Biaxial strain in the (100) plane needed for a chosen volume per atom in ZrTiSi2 (P2_1/m)

We look for the biaxial strain in the (100) plane at which ZrTiSi2 (P2_1/m) has a volume per atom of 16.749 Å³. A deviation of up to 0.040 Å³ is accepted. Each run is a PBE calculation with SIESTA. Runs can be done at 0, +1, +2 and +3 % and nowhere else. Any answer has to come from one of these settings.

The search begins at 0 %, with a result of 16.492 Å³.

The last result is too low. The relevant physics is that stretching a crystal usually gives it more volume. +1 % lies on the side this suggests. Its result is 16.737 Å³. That is within the tolerance of the target. The search ends here.